Calculations with r2SCAN in VASP were run one candidate at a time to find which of 9 crystals of three elements had a volume per atom of 24.24 Å³, within 0.70 Å³. The following table lists the mean atomic mass, already known for each candidate.

```
candidate                  mean atomic mass (u)
LiH3O2 (P6/mmm)                             7.0
RuSbS3 (cubic perovskite)                  63.8
Y2AsN (R-3m)                               66.7
Ga5CuSe8 (P-42m)                           74.6
TaO4F (I-4)                                44.0
BeSnSb2 (P3m1)                             92.8
NiBTe3 (cubic perovskite)                  90.5
Ga4As3P (P-4m2)                            66.8
KCdI3 (cubic perovskite)                  106.4
```

For crystals of three elements, earlier results had shown that the mean atomic mass and the volume per atom mostly rose together, with a higher mean atomic mass giving a larger volume per atom. We relied on this when choosing.

We started with Y2AsN, which gave 19.17 Å³. The result was below the target, and we moved to a higher mean atomic mass with NiBTe3 (90.5 u), which gave 25.55 Å³. Since the value was too high, the next candidate had a lower mean atomic mass. This was Ga5CuSe8, with a mean atomic mass of 74.6 u, and it gave 23.96 Å³. That result matched 24.24 Å³ within the tolerance, so the search stopped after three runs.